# Finding the pressure that gives HgRuP2 (R3m) a chosen lattice parameter a

Which pressure gives HgRuP2 (R3m) a lattice parameter a of 3.82 Å, within 0.01 Å? Runs with r2SCAN in VASP 6.6.1 settle it. Runs are possible only at the following settings: 0, 1.5, 3 and 6 GPa.

At 0 GPa the result is 3.84 Å. 3 GPa comes next, because pressure usually shortens the lattice parameters and the value so far is too high. It gives 3.80 Å.

A linear estimate from the last two runs puts the target near 1.5 GPa. The closest setting, 1.5 GPa, gives 3.82 Å. This meets the target of 3.82 Å within the tolerance, and the search ends after three runs.